# Screening films with (001) faces for a target ionisation energy

The question here is which of 15 films with (001) faces has an ionisation energy of 4.70 eV, within 0.10 eV, where the ionisation energy is calculated with PBE in CP2K one candidate at a time. Before these calculations, all structures were relaxed with PBEsol. Earlier calculations already give the band gap of each candidate, as listed in the table below.

| candidate | crystal structure | film | band gap (eV) |
|---|---|---|---|
| Ir2SbAsS2(001) | P2_1 | 17.7 Å | 0.46 |
| LaTaO4(001) | P2_1/c | 11.5 Å | 3.94 |
| TiSiO4(001) | P2/c | 8.9 Å | 1.65 |
| ZrTiO4(001) | C2/m | 14.5 Å | 2.87 |
| OsSe2(001) | Pa-3 | 5.9 Å | 0.23 |
| HfTiO4(001) | C2/m | 21.7 Å | 2.86 |
| Si(001) | diamond | 5.4 Å, H-capped | 2.10 |
| ZrGeO4(001) | I4_1/a | 7.9 Å | 3.90 |
| PdPtTe4(001) | P2_1/c | 6.6 Å | 0.25 |
| Al2SiO5(001) | Cmcm | 9.1 Å | 5.09 |
| YNbO4(001) | P2/c | 5.3 Å | 4.10 |
| TiO2(001) | Pnma | 13.5 Å | 2.68 |
| CaF2(001) | Pnma | 13.9 Å | 6.61 |
| CaMgO4(001) | P2_1/c | 5.2 Å | 3.26 |
| HfSe2(001) | P2_1/c | 12.9 Å | 0.98 |

Since earlier results for films with (001) faces show that those with a larger band gap mostly have a higher ionisation energy, we let the band gap guide which candidate comes next. A first calculation for CaF2(001) gives an ionisation energy of 7.62 eV. Because the result is too high, we choose Si(001) next, whose band gap of 2.10 eV is smaller. Its value is 5.40 eV. A linear estimate based on the last two results points to a band gap of about 0.68 eV. Among the candidates still open, Ir2SbAsS2(001) (0.46 eV) is nearest, giving 4.95 eV. That is too high, so a crystal with a smaller band gap is next: OsSe2(001), whose band gap is 0.23 eV. It gives 4.72 eV. With this result the search is complete, as this crystal is the one we set out to find.